Finding the share of Pd replaced by Pt that gives Pd2TeSeS2 (P2_1) a chosen lattice parameter b

The goal is to find the share of Pd replaced by Pt that gives Pd2TeSeS2 (P2_1) a lattice parameter b of 8.17 Å, within 0.01 Å. Calculations with PBEsol in the unnamed plane-wave code are used for this. Results can be computed for 0, 25, 50, 75 and 100 %, but not for any other setting.

A first run is made at 50 %. It gives 8.08 Å. The first result is too low. It is not yet clear which way to go. To find out, a run at 75 % follows. It gives 8.14 Å.

The value moved toward the target, but it did not reach it. So I went further, to 100 %. The result is 8.17 Å. The result matches 8.17 Å within the tolerance. So the search stops after three runs.